## Which biaxial strain in the (0001) plane gives the target in-plane stress in Si5Ge5Pb2 (P3m1)

For Si5Ge5Pb2 (P3m1), the in-plane stress is to be brought to -1.079 GPa within 0.200 GPa by choosing the biaxial strain in the (0001) plane. Runs use PBEsol in CP2K. The available settings are -1.6, -0.8, +0.8 and +1.6 %, and no others.

Starting at -1.6 %, the value comes out at -2.078 GPa. -0.8 % is tried next because the value so far is too low and more stretching needs more tensile stress. The result is -1.038 GPa. That is within the tolerance, so the search ends here.